**Finding the biaxial strain in the (100) plane that gives HfO2 (C2/m) the desired band gap**

The aim here is to find the biaxial strain in the (100) plane at which the band gap of HfO2 (C2/m) reaches 6.598 eV within 0.020 eV, using HSE06@PBE calculations in GPAW. The calculations start from structures that had already been relaxed with r2SCAN. Runs are available at -1.6, -0.8, 0, +0.8 and +1.6 % and at no other settings, which means the setting in question can only be one of these.

Starting at 0 %, the calculation gives 6.797 eV.

Since the value is too high and one run cannot indicate the direction, a second calculation is carried out at +0.8 %, with a result of 6.711 eV.

From a straight line through the last two runs, the target should be reached at about +1.85 %. The next run is therefore made at +1.6 %, the nearest setting available, and gives 6.609 eV.

That is close enough to 6.598 eV to fall within the tolerance, and no further runs were needed.